The question is at which biaxial strain in the (001) plane the in-plane stress of Ti2AlCu (P4/mmm) reaches -0.7 GPa, within 0.1 GPa. Calculations with r2SCAN in VASP 6.6.1 answer it. Calculations are available only at -1, -0.5, +0.5 and +1 %.

We begin with a run at +0.5 %. This gives 0.6 GPa. The last value was too high. It is known that more stretching needs more tensile stress. We therefore try -1 %. With this setting the result is -1.5 GPa. The last two runs define a straight line. That line meets the target at about -0.43 %. The next run is at the nearest available setting, -0.5 %, and gives -0.7 GPa. The result lies within the tolerance. The search took three runs in total.

The table below gives each run in turn. The sequence matches the order of the work.

```
strain (%)  in-plane stress (GPa)
0.5                           0.6
-1                           -1.5
-0.5                         -0.7
```